Task: determine the pressure for which the band gap of K2Na2I2O (I4/mmm) equals 1.29 eV to within 0.01 eV, using LDA calculations in CP2K. The geometries used here come from relaxations with PBEsol. Restrict the search to 0, 1, 2 and 4 GPa, since these are the only settings at which runs can be carried out.

The first run, at 0 GPa, gives 1.26 eV.

Since the first run was already at an end of the range and came out too low, all remaining settings lie on one side. 1 GPa is next and gives 1.29 eV. The result agrees with the target of 1.29 eV within the tolerance, so no further runs are needed.